This search fixes the biaxial strain in the (11-20) plane for which LiNbO3 (R3c) reaches an in-plane stress of -3.8 GPa, give or take 0.7 GPa. Calculations: PET-OMat-S, UPET 0.3.1. The setup allows runs at -3, -1.5, +1.5 and +3 % and at no other settings.

We begin with +3 %, which yields 5.6 GPa. The current value is too high. Because more stretching needs more tensile stress, the search continues with -1.5 % and gets -3.6 GPa. The result falls within the tolerance, and the search ends.